Tuning the volume per atom of InBN2 (P-4m2) by pressure

We search for the pressure that brings the volume per atom of InBN2 (P-4m2) to 9.84 Å³. The tolerance is 0.01 Å³. All runs use r2SCAN in VASP. Calculations can be done for 0, 1.5, 3 and 4.5 GPa and for no other setting.

The first run, at 0 GPa, gives 10.03 Å³. So far the result is too high. Since pressure lowers the volume per atom, the next run uses 3 GPa. The result is 9.89 Å³. A straight line through the two latest points suggests 4.1 GPa. Running at 4.5 GPa, as close as the settings allow, gives 9.83 Å³. This is close enough to the target of 9.84 Å³. The search is complete.